Which of these 15 crystals that contain magnesium has an effective electron mass of 0.32 mₑ, give or take 0.02 mₑ? One candidate at a time, LAK calculations in VASP 6.6.1 answer that. All calculations start from structures already relaxed with PBE.

Earlier calculations give the band gap of every candidate, listed below.

```
candidate          band gap (eV)
CaMgC4 (Cm)                 2.70
Mg4SiSnO8 (F-43m)           3.95
MgO (P6_3mc)                4.29
Mg2Zn5CdS8 (R3m)            2.64
MgZn2O3 (Cm)                2.08
Mg2SnO4 (Imma)              3.35
MgZn6CdO8 (Cm)              1.41
Mg2Zn5CdTe8 (R3m)           1.64
Mg2Zn3Se5 (R3m)             2.45
MgHgTeSe (R3m)              0.64
MgGeO3 (I4/mcm)             3.14
MgSiO3 (C2/c)               5.33
Mg2ZrGeO6 (R3)              4.66
MgPb3Se4 (R-3m)             1.02
MgSi2SnO7 (C2)              4.14
```

Among crystals that contain magnesium, a larger band gap mostly goes with a larger effective electron mass, at least in earlier results. That is a useful guide here.

First up is MgSiO3, which gives 0.43 mₑ. Too high. Moving to a smaller band gap, the next candidate is MgO at 4.29 eV, giving 0.36 mₑ. A straight line through the last two results puts the target at a band gap of about 3.70 eV. Of those left, Mg4SiSnO8 comes nearest (3.95 eV), and it gives 0.36 mₑ. That is too high, so a crystal with a smaller band gap comes next: Mg2SnO4, whose band gap is 3.35 eV. It gives 0.32 mₑ. This crystal matches 0.32 mₑ within tolerance, which ends the search.